Determination of the strain along [0001] under uniaxial stress at which Ti (P6/mmm) attains a prescribed uniaxial stress

The strain along [0001] under uniaxial stress at which the uniaxial stress of Ti (P6/mmm) reaches -3.9 GPa, within 0.4 GPa, is determined from calculations with r2SCAN in GPAW 26.7.0. Runs are possible at -1.5, -0.75, +0.75 and +1.5 % only, and no other settings were considered.

The first calculation, at -0.75 %, gives -1.9 GPa. The last value was found to be too high. This points to the side of -1.5 %, because more stretching needs more tensile stress, and a value of -4.0 GPa was obtained with that setting. The result therefore agrees with the target of -3.9 GPa within the tolerance, so no further runs were made. In total, two runs were required. Interpolating between the results, a value of exactly -3.9 GPa corresponds to a setting of approximately -1.464 %.